We want the share of Te replaced by S at which Ti3WTe3Se5 (P3m1) has a density of states near the Fermi level of 0.48 states/eV per atom, give or take 0.01 states/eV per atom. I used rVV10 in the unnamed plane-wave code to find it. At the moment the only settings I can compute are 0, 33.3, 66.7 and 100 %.

Starting at 0 %, I got 0.56 states/eV per atom. My first run sat at the very end of the available settings. Its value came out too high. So the search can only move in one direction. I ran 66.7 % next. The result is 0.40 states/eV per atom.

A straight line through the last two runs reaches the target at about 33 %. The nearest available setting is 33.3 %, which gives 0.49 states/eV per atom. That result meets the target within the tolerance. No further runs are needed.